Finding a crystal with a wanted maximum zone-centre phonon frequency without LO shift among crystals of three elements

Using AM05 in Quantum ESPRESSO 7.5, I calculated the maximum zone-centre phonon frequency without LO shift for one candidate at a time, to find which of 11 crystals of three elements reaches 200.0 cm⁻¹ within 20.0 cm⁻¹.

As a starting point, here are the volumes per atom of the candidates from earlier calculations.

| candidate | structure | volume per atom (Å³) |
|---|---|---|
| Ba2PI | R-3m | 39.895 |
| LuYO3 | P3m1 | 12.702 |
| BaZrO3 | cubic perovskite | 14.771 |
| BaGeO3 | Amm2 | 14.208 |
| Ba2PCl | R-3m | 35.029 |
| CaSnO3 | cubic perovskite | 13.087 |
| BaTiO3 | R3m | 12.953 |
| TiCO4 | F-43m | 16.372 |
| ZrCoAs | half-Heusler | 15.944 |
| LaScO3 | P3m1 | 13.707 |
| VFeBi | half-Heusler | 16.662 |

The search was guided by a trend seen in earlier results for crystals of three elements, namely that a larger volume per atom mostly comes with a lower maximum zone-centre phonon frequency without LO shift.

I began with BaTiO3, whose maximum zone-centre phonon frequency without LO shift came out as 529.2 cm⁻¹. That is too high, so I took a crystal with a larger volume per atom next: TiCO4, with a volume per atom of 16.372 Å³. It gave 1150.5 cm⁻¹. Against the rule of thumb, TiCO4 took the value away from the target, which shows that the volume per atom is not all that counts. The search continued from there. To bring the value down, the next crystal needed a larger volume per atom. I took Ba2PI, with 39.895 Å³, and the result was 204.5 cm⁻¹. This is the crystal I was looking for, so the search ends here.